Goal: among 11 point defects in crystals that contain selenium, find one with a change in volume per atom of 3.01 %, within 0.10 %. Change in volume per atom is calculated one candidate at a time with SevenNet-l3i5 in SevenNet 0.13.0.

For each candidate, distance to the site's neighbours is already known from earlier calculations:

\begin{tabular}{lrrr}
\hline
candidate & crystal structure & defect & mean distance to neighbours (Å) \\
\hline
ZnCdSe2 & R3m & In-doped, cell of 28 atoms & 2.6348 \\
Pb4TeSe3 & Pm-3m & Bi-doped, cell of 32 atoms & 3.1084 \\
CuSe2 & Pa-3 & 12.5\% S & 2.4058 \\
MgSe & zinc blende & 3.7\% I & 2.9038 \\
Sn4TeSe2S5 & Cm & I-doped, cell of 24 atoms & 3.1175 \\
Ga2Se3 & Cc & 8.33\% Si & 2.3366 \\
Mg3Pb4Se4S3 & R3m & Sb-doped, cell of 42 atoms & 3.0458 \\
Mg3Te2Se & I-4m2 & 16.7\% Mn & 2.6420 \\
Zn2CdSeS2 & P3m1 & Al-doped, cell of 24 atoms & 2.3835 \\
Cd2Hg2Te3Se & R3m & In-doped, cell of 32 atoms & 2.8692 \\
MgZnSe2 & P3m1 & Cl-doped, cell of 36 atoms & 2.7469 \\
\hline
\end{tabular}

Guide for the selection: in earlier results for point defects in crystals that contain selenium, distances to the site's neighbours and changes in volume per atom mostly rise together.

Starting with MgSe with 3.7% I, the change in volume per atom comes out as 0.93 %. The result is below target, so I-doped Sn4TeSe2S5, with a larger distance to the site's neighbours of 3.1175 Å, is next. It gives 3.03 %. This crystal meets the target within tolerance. The search stops here.